Here, 13 crystals that contain tellurium are candidates. One of them should have a volume per atom of 33.905 Å³, within 0.400 Å³. The candidates are calculated one by one with PBE, using GPAW.

Known values of mean atomic mass are given for all candidates in the following table.

```
candidate           mean atomic mass (u)
MgCd4Te5 (Imm2)                    111.2
In4Te2SeS (Pm)                     103.2
In2TeS (Pmn2_1)                     97.3
BiSbTe3 (C2)                       142.7
BaSrTi2Te6 (P-6m2)                 108.6
Ge2SnTe3 (P-3m1)                   107.8
Mn2Cd4Te3Se3 (Pm)                   98.3
Ge4TeS3 (Pm-3m)                     64.3
ZnCd3Te2Se2 (P3m1)                 102.0
As2Te3 (C2/m)                      106.5
ZnPb2Te2Se (I4mm)                  135.7
Zn2TeS (P-4m2)                      72.6
CsInTeSe (Pmm2)                    113.6
```

For crystals that contain tellurium, earlier results indicate that mean atomic mass and volume per atom mostly rise together. The candidates are chosen with this in mind.

The first candidate is MgCd4Te5. Its volume per atom comes out as 35.553 Å³.

This is too high. So a crystal with a lower mean atomic mass is taken next: In4Te2SeS, with 103.2 u. It gives 30.625 Å³.

A linear estimate points to a mean atomic mass of about 108.5 u. Among the remaining crystals, BaSrTi2Te6 is closest (108.6 u). For it, 31.698 Å³ is found.

Among the untried candidates, none has a mean atomic mass between 108.6 u and 111.2 u. This interval is where the wanted crystal is expected, given the results so far and the search rule. The search is therefore ended without a hit. The closest value was 35.553 Å³, for MgCd4Te5.